The task is to find which of 11 crystals of space group P-3m1 comes to a volume per atom of 17.28 Å³, allowing 0.40 Å³. The candidates are calculated with PBE+D3(BJ) in VASP 6.6.1, one at a time.

Each candidate's mean atomic mass is known in advance and appears in the table below.

```
candidate,mean atomic mass (u)
Ti2SeS3,45.15
Zn2Al2S5,38.34
V2Se2S,58.38
BaMg2Bi2,120.78
Cu2Au2O5,66.78
Li2VF6,19.87
Pt2SnTe6,141.61
PtSeS,102.04
HfTiSe4,90.37
TiNb2Se2S4,57.76
Sc2Zn2S5,42.33
```

The choice of candidates was guided by a trend seen in earlier results for crystals of space group P-3m1: those with a higher mean atomic mass mostly have a larger volume per atom. Starting with V2Se2S, the volume per atom comes out as 22.67 Å³. The value is too high. The next choice is therefore Li2VF6, which has a lower mean atomic mass of 19.87 u, and its result is 14.99 Å³. A straight line through the two latest results points to a mean atomic mass near 31.35 u. The remaining candidate closest to this is Zn2Al2S5 (38.34 u). The calculation yields 17.02 Å³. Since this lies within the tolerance, this crystal is the one being searched for.